# Adjustment of pressure to a target density in Cd (hcp)

The question is at which pressure the density of Cd (hcp) reaches 9.57 g/cm³, within 0.08 g/cm³. It is answered by calculations with r2SCAN in the unnamed plane-wave code. At settings other than -2, -1, 0, 0.3, 0.7, 1.5, 3, 5 and 7.5 GPa, no runs could be done.

The calculation at −2 GPa serves as a starting point and gives 8.05 g/cm³. The current result is too low, and pressure raises the density. This fixes the side on which the next setting is chosen. At −1 GPa the calculation gives 8.28 g/cm³.

Drawing a straight line through the two most recent results gives an estimate of about 4.61 GPa. At the nearest available setting, 5 GPa, the value is 9.28 g/cm³. A straight line fitted through the two latest points meets the target near 6.74 GPa. The closest setting available, 7.5 GPa, yields 9.55 g/cm³. Since this value satisfies the tolerance, the search terminates after four runs.